We look for the strain along [100] under uniaxial stress that gives GeSnBi2Te5 (Cm) a density of 6.959 g/cm³, to within 0.007 g/cm³, using PBEsol in VASP 6.6.1. We can run the calculations only at 0, +1.2, +2.4 and +3.6 %.

At +1.2 % the calculation returns 7.048 g/cm³.

We know that stretching a crystal usually lowers its density. With the value too high, the next setting is +2.4 %, and it returns 7.002 g/cm³.

The linear estimate from the last two runs points to +3.5 %. We run at +3.6 %, the closest setting we have, and get 6.955 g/cm³.

That is within the tolerance. The search takes three runs in total.